I wanted to know at which share of Nb replaced by Zr the density of Ta3Nb3Sn2 (Pmm2) would come to 10.8 g/cm³, within 0.1 g/cm³. This was worked out with PET-MAD-S 1.6 calculations in UPET 0.3.1. The only settings at which runs could be carried out were 0, 33.3, 66.7 and 100 %.

I started at 66.7 %, which gave 11.1 g/cm³. The value was above the target. Since one run could not show the direction, a second run was made at 0 %, which gave 11.8 g/cm³.

The last two runs, joined by a straight line, pointed to about 95 %. Since the nearest available setting was 100 %, the run was made there. It gave 10.8 g/cm³. As this was close enough to 10.8 g/cm³, the search was finished.